For SbSBr (Pnma), runs with PBE+D3(BJ) in VASP 6.6.1 search for the biaxial strain in the (001) plane that brings the density to 4.894 g/cm³, within 0.006 g/cm³. At settings other than 0, +0.75, +1.5 and +2.25 %, no runs can be done.

Starting at 0 % yields 4.966 g/cm³. The value so far is too high. Since stretching a crystal usually lowers its density, the next run moves to +1.5 %, which gives 4.891 g/cm³. This falls within the tolerance, so the search for 4.894 g/cm³ ends with two runs.